Calculations with PET-MAD-S 1.6 in UPET 0.3.1 are used to locate the strain along [010] under uniaxial stress at which the maximum zone-centre phonon frequency without LO shift of MgZnF4 (Cmmm) equals 518 cm⁻¹ to within 1 cm⁻¹. Runs are available only at -1.6, -0.8, 0, +0.8 and +1.6 %.

Run 1 at 0 %: 522 cm⁻¹.

The result is above the target. To learn the direction, a run at +0.8 % follows, which gives 518 cm⁻¹.

This meets the target of 518 cm⁻¹ within the allowed deviation. No further runs are needed.